A hunt through crystals of space group Pm-3 for a given volume per atom

Which of 8 crystals of space group Pm-3 has a volume per atom of 21.28 Å³, within 0.50 Å³? We calculate the volume per atom for one candidate at a time, with PBE in VASP 6.6.1. Here are the candidates with their mean atomic mass, which is already known.

```
candidate  mean atomic mass (u)
PdB6                       24.5
Zr6RuGe                    90.1
Hf7S                      160.2
CaB6                       15.0
NaRhH6                     16.5
SrScH6                     17.3
Be                          9.0
Mg6ZrN                     31.4
```

Earlier results give a useful hint, at least for crystals of space group Pm-3. The mean atomic masses and volumes per atom mostly move together. So a candidate with a higher mean atomic mass likely has a larger volume per atom. The search begins with NaRhH6. The calculation gives 7.82 Å³. That is too low. So the next crystal should have a higher mean atomic mass. We pick Hf7S, with 160.2 u. It gives 21.24 Å³. This crystal is the one that was sought, and the search stops.